Sought: the pressure that gives K4CdAs2 (R-3m) a volume per atom of 30.544 Å³, within 0.400 Å³. All runs were made with r2SCAN in VASP. No settings other than 0, 2, 4 and 6 GPa were considered in the calculations.

The search is started at 0 GPa, where 38.443 Å³ is obtained. The next run used 2 GPa, which gave 34.802 Å³. This setting was chosen on the side indicated by physics, since pressure lowers the volume per atom and the preceding value was too high.

By a linear estimate from the last two runs, the target lies at about 4.3 GPa. The run is made at the nearest available setting, 4 GPa, and gives 32.423 Å³. A linear estimate through the last two results gives about 5.6 GPa. The closest available setting, 6 GPa, is used next and yields 30.664 Å³. The target 30.544 Å³ is thereby reached within the tolerance, and no further runs were made.

For reference, all runs are collected below in the order in which they were performed.

| pressure (GPa) | volume per atom (Å³) |
|---|---|
| 0 | 38.443 |
| 2 | 34.802 |
| 4 | 32.423 |
| 6 | 30.664 |